Goal: find the pressure that brings the density of Si2Ge2SnC (P3m1) to 5.5 g/cm³ within 0.1 g/cm³, using PBEsol calculations in Quantum ESPRESSO. For this check, calculations are possible at 0, 5, 10 and 15 GPa only, and I cannot add intermediate settings.

The first run, at 0 GPa, gives 4.7 g/cm³.
The value so far is too low. Since pressure raises the density, I moved to 10 GPa, which gave 5.3 g/cm³.
From the last two runs, a linear estimate points to about 13.3 GPa, so I chose 15 GPa as the nearest available setting. It gives 5.5 g/cm³.
The result is within tolerance of the target, so no further runs are needed. Total: three runs.